Finding the share of Ge replaced by C that gives Ge (diamond) a chosen Young's modulus

Our task is to find the share of Ge replaced by C at which Ge (diamond) has a Young's modulus of 366.97 GPa, within 50.00 GPa. Calculations with PBEsol, run in VASP 6.6.1, will answer it. We can carry out runs at 0, 37.5, 50, 87.5 and 100 % and at no other settings.

Starting at 87.5 %, we find 730.14 GPa. We are above the target, and one run cannot show the way. A second run, at 50 %, gives 359.58 GPa.

The search is finished, since this value is close enough to 366.97 GPa. It took two runs. Between the runs, interpolation gives about 50.7 % as the setting for exactly 366.97 GPa.